### Crystals that contain gallium with a given minimum direct gap

The search seeks, among 13 crystals that contain gallium, one with a minimum direct gap of 3.1 eV to within 0.1 eV, calculating each candidate in turn with WC in SIESTA. Earlier calculations give the following formation energies for the candidates.

| candidate | structure | formation energy (eV/atom) |
|---|---|---|
| Al3Ga2As4P | Imm2 | -0.4306 |
| AlGa2InO6 | R3 | -2.1287 |
| Ga4P3F3 | Cm | -1.2612 |
| GaN | wurtzite | -0.7678 |
| Sc2GaN3 | Immm | -1.6256 |
| LuGaO3 | C2/m | -2.6853 |
| ZnGa6SiN8 | Pm | -0.8138 |
| GaIn3P4 | R3m | -0.2231 |
| ScGa2InSe6 | R3 | -0.7651 |
| Lu2AlGaO6 | Cm | -3.0418 |
| Al3GaFe2 | C2 | -0.2725 |
| Ga4As3F3 | Cm | -1.2097 |
| Ga4N3F3 | Cm | -1.3299 |

Candidates are selected according to a trend among crystals that contain gallium: earlier results show that a higher formation energy mostly goes with a smaller minimum direct gap.

The first calculation, of Ga4N3F3, yields 0.8 eV. Since the value is too low, Lu2AlGaO6 follows, with its lower formation energy of -3.0418 eV/atom. The result is 3.1 eV. This meets the target of 3.1 eV within the tolerance, so the crystal is the one looked for.